At which biaxial strain in the (001) plane does the mean nearest-neighbour distance of Y6AlPbC2 (P4/mmm) come to 2.56 Å, within 0.01 Å? This is answered by WC calculations carried out in GPAW. Calculations can be carried out only at -3, -2, -1 and 0 %.

Starting at 0 %, the result is 2.62 Å. It is known that stretching a crystal usually moves its atoms apart. With the current value too high, -1 % was therefore chosen next, and 2.60 Å was obtained.

A straight line through the last two runs reaches the target at about -3.0 %. The nearest available setting is -3 %, which gives 2.56 Å. This result lies within the tolerance of the target value, so no further runs were made.